**Biaxial strain in the (001) plane as a means to set the volume per atom of TiAl6Mo (P4/mmm)**

For TiAl6Mo (P4/mmm), the volume per atom is to reach 14.513 Å³, within 0.040 Å³. The biaxial strain in the (001) plane needed for this is found with PET-OMAD-S calculations in UPET. The calculations cover only the settings -3.6, -2.4, -1.2 and 0 %.

The search starts at 0 %. This gives 15.102 Å³. The next run uses -1.2 % and gives 14.813 Å³. This choice follows from the last result, which was too high, and from the fact that stretching a crystal usually gives it more volume. A straight line through the last two runs reaches the target at about -2.4 %. The nearest setting available is -2.4 %. It gives 14.520 Å³. This lies close enough to the target of 14.513 Å³. The search stops after three runs.

Every run described so far appears in the table below, in the order in which it was done.

\begin{tabular}{lr}
\hline
strain (\%) & volume per atom (Å³) \\
\hline
0 & 15.102 \\
-1.2 & 14.813 \\
-2.4 & 14.520 \\
\hline
\end{tabular}